## Finding the biaxial strain in the (0001) plane at which AlBPN (P3m1) reaches the wanted minimum direct gap

Goal: the biaxial strain in the (0001) plane at which the minimum direct gap of AlBPN (P3m1) reaches 1.28 eV, within 0.01 eV. Calculations with PW91 in SIESTA 5.4.2 answer this. The available settings are limited to 0, +0.8, +1.6 and +2.4 %.

Starting at 0 % gives 1.37 eV. Since the first run, at an extreme setting, came out too high, settings on only one side are left. Next: +0.8 %, giving 1.33 eV. A straight line through the last two results meets the target at about +1.80 %, so we run at the nearest available setting, +1.6 %, and get 1.28 eV. This is within tolerance of the target, so the search ends.